# Search over biaxial strain in the (0001) plane for a set volume per atom of AlN (wurtzite)

The task is to find the biaxial strain in the (0001) plane for which the volume per atom of AlN (wurtzite) equals 10.537 Å³, allowing 0.010 Å³. Runs are done with MEAM in LAMMPS. Only -1, -0.5, 0, +0.5 and +1 % can be run, and nothing else is available.

First run at 0 %: 10.440 Å³.
+1 % next, because the value is too low and stretching a crystal usually gives it more volume. Result: 10.543 Å³.
This is close enough to 10.537 Å³, so the search ends here, after two runs.